## On the share of Ni replaced by Co required for a given lattice parameter a of AlNi (CsCl type)

At what share of Ni replaced by Co does the lattice parameter a of AlNi (CsCl type) reach 2.830 Å, to within 0.002 Å? This question is addressed here by calculations with PBEsol in GPAW 26.7.0. The set of settings at which calculations were possible is limited to 0, 25, 50, 75 and 100 %.

A first run is made at 75 %, giving 2.842 Å. As the value is too high and the direction of change is not yet known, a further calculation is performed at 50 %. It gives 2.851 Å. The last step moved the value away from the target, so the next calculation is made on the other side, at 100 %. It gives 2.830 Å. The result is therefore within the tolerance, and the search concludes.